**Finding the biaxial strain in the (001) plane at which CaClF (P4/nmm) reaches a target strain normal to the plane**

The exercise asked at which biaxial strain in the (001) plane the strain normal to the plane of CaClF (P4/nmm) reached 2.1 %, within 0.2 %. Calculations with LDA in VASP were used to answer it. Runs could be carried out only at -1.5, -0.75, +0.75 and +1.5 %, so the search was restricted to these settings.

Starting at +0.75 %, we found -0.9 %.

Given a value that was too low, and given that a crystal that is stretched in a plane usually gets thinner across it, the search moved to -1.5 %. The calculation returned 2.0 %.

This met the target: at -1.5 % the result was 2.0 %.